For Ta4Ru2C3N3 (P-62m), we ask which biaxial strain in the (10-10) plane gives a density of 12.99 g/cm³, with a tolerance of 0.05 g/cm³, and answer it with PBE runs in CP2K. Runs can be performed at -3, -1.5, 0, +1.5 and +3 %, but not at any intermediate setting.

A first run at 0 % gives 12.88 g/cm³.

Because stretching a crystal usually lowers its density, a value that is too low points toward −1.5 %. That run gives 13.14 g/cm³. The target of 12.99 g/cm³ lies between the results for −1.5 % and 0 %, which are neighbouring settings, but neither is within the tolerance. The closest is 0 %, with 12.88 g/cm³. A straight line between the two results reaches the target at about −0.6 %.